### Finding the strain along [001] under uniaxial stress at which LaB6 (Pm-3m) attains a chosen mean nearest-neighbour distance

The aim here is to find at which strain along [001] under uniaxial stress the mean nearest-neighbour distance of LaB6 (Pm-3m) comes to 1.8616 Å, within 0.0009 Å. I answer this with SCAN calculations in VASP 6.6.1. Calculations can be carried out only at the following settings: -1.5, -0.75, 0, +0.75 and +1.5 %.

I began at 0 % and obtained 1.8535 Å. Given that stretching a crystal usually moves its atoms apart, and that the value so far was too low, the appropriate next setting was +0.75 %. At this setting I found 1.8575 Å.

From a linear estimate through the last two points, the target should lie at roughly +1.52 %. I chose +1.5 % as the nearest available setting, which gave 1.8617 Å. With this value inside the tolerance, I stopped the search after three runs in total.